The study searches 13 crystals that contain oxygen for one with a Young's modulus of 105 GPa, within 7 GPa. We compute the Young's modulus for one candidate after another, using PBEsol in the unnamed code.

Each candidate already has a calculated formation energy, shown in the table.

| candidate | structure | formation energy (eV/atom) |
|---|---|---|
| LuWO4 | Cmmm | -2.65 |
| Zn2CdO3 | Cmc2_1 | -1.32 |
| Li3AlGa2O6 | Cm | -2.09 |
| ThZrTiO6 | Cm | -3.49 |
| BaSO4 | Cmcm | -2.33 |
| CdBiO3 | R3 | -1.06 |
| ScWO4 | Cmmm | -2.69 |
| Sc3O | P6_322 | -1.52 |
| Ti2SnPbO6 | I4mm | -2.37 |
| BaTiO3 | cubic perovskite | -3.22 |
| ZnCd5O6 | P31m | -1.09 |
| InPO4 | I4_1/amd | -2.04 |
| CeO2 | fluorite | -3.50 |

The choice follows a trend in earlier results for crystals that contain oxygen: a higher formation energy usually comes with a lower Young's modulus. We begin with BaSO4, which gives 46 GPa. Since the value lies below the target, we choose a lower formation energy and calculate BaTiO3 (-3.22 eV/atom), which gives 288 GPa. From a linear estimate, the target lies at a formation energy of about -2.55 eV/atom. Among the candidates left, LuWO4 is closest with -2.65 eV/atom, giving 202 GPa. The result exceeds the target. We therefore pick Ti2SnPbO6, whose formation energy is higher at -2.37 eV/atom, and obtain 102 GPa. With this result the search finds its crystal and stops after four runs.